Matching a target maximum zone-centre phonon frequency without LO shift within crystals that contain antimony

We screen 9 crystals that contain antimony for a maximum zone-centre phonon frequency without LO shift of 229.3 cm⁻¹, allowing 7.0 cm⁻¹, with sequential MACE-MPA-0 calculations in MACE. Earlier calculations give the following values of mean nearest-neighbour distance for the candidates.

\begin{tabular}{lr}
\hline
candidate & mean nearest-neighbour distance (Å) \\
\hline
AgSbS2 (R3m) & 2.505 \\
Y4SbClO4 (P2/m) & 2.417 \\
ZnAlSbSe (R3m) & 2.530 \\
Y2SbTe2S (P-3m1) & 2.973 \\
Fe2CuAuSb2 (P-4m2) & 2.690 \\
Cu6Ag6Sn3Sb (Pmm2) & 2.787 \\
In3SbP2 (P3m1) & 2.617 \\
Ga6Sb5As (Cm) & 2.622 \\
BiSbTe3 (Immm) & 3.111 \\
\hline
\end{tabular}

The choice of candidates follows a trend seen in earlier results for crystals that contain antimony. In these, a larger mean nearest-neighbour distance usually comes with a lower maximum zone-centre phonon frequency without LO shift.

For Cu6Ag6Sn3Sb, the first candidate, the calculation gives 162.2 cm⁻¹. A smaller mean nearest-neighbour distance should raise the result, so we calculate Ga6Sb5As, with 2.622 Å, and find 221.1 cm⁻¹. A straight line through the last two results puts the target at a mean nearest-neighbour distance of about 2.599 Å. Of the remaining candidates, In3SbP2 comes closest (2.617 Å) and gives 311.9 cm⁻¹. The search ends here without a match. Taken together with the rule that guides the search, the results so far place the wanted crystal at a mean nearest-neighbour distance between 2.617 Å and 2.622 Å, yet none of the untried candidates lies in that range. The closest result is that of Ga6Sb5As, with 221.1 cm⁻¹.